Among 15 crystals that contain zinc, one with a longitudinal speed of sound of 5.202 km/s to within 0.200 km/s is sought. Each candidate in turn is calculated with PBE in the unnamed code.

For each candidate the mean nearest-neighbour distance is already known from earlier work of this kind and appears in the table that follows.

| candidate | structure | mean nearest-neighbour distance (Å) |
|---|---|---|
| MgZn3Cd2O6 | P31m | 2.02 |
| ZnSiN2 | P2_1/c | 1.81 |
| MgZnSe2 | P4/mmm | 2.72 |
| MgZnTe2 | P4/mmm | 2.93 |
| Zn3Hg3TeSe3S2 | P31m | 2.50 |
| ZnCd3Se3S | R3m | 2.51 |
| LiZnAs | half-Heusler | 2.58 |
| Zn3TeS2 | P3m1 | 2.40 |
| MgZnSiGeO6 | R3 | 1.86 |
| ZnCd3Te2Se2 | P3m1 | 2.68 |
| ZnCdO2 | P4/mmm | 2.29 |
| Zn3Te2Se | P3m1 | 2.58 |
| ZnGeO3 | C2/m | 1.87 |
| ZnHg2TeS2 | Imm2 | 2.49 |
| Zn4Cd3HgSe8 | R3m | 2.53 |

Previous results for crystals that contain zinc show mean nearest-neighbour distance and longitudinal speed of sound mostly moving in opposite directions, those with a larger mean nearest-neighbour distance having a lower longitudinal speed of sound. This guides the selection.

The calculation for the first candidate, Zn3Te2Se, yields 3.821 km/s.

Since the value is too low, ZnCdO2 is chosen next for its smaller mean nearest-neighbour distance of 2.29 Å. It yields 5.336 km/s.

With this result the search is complete after two runs, and this crystal is the one sought.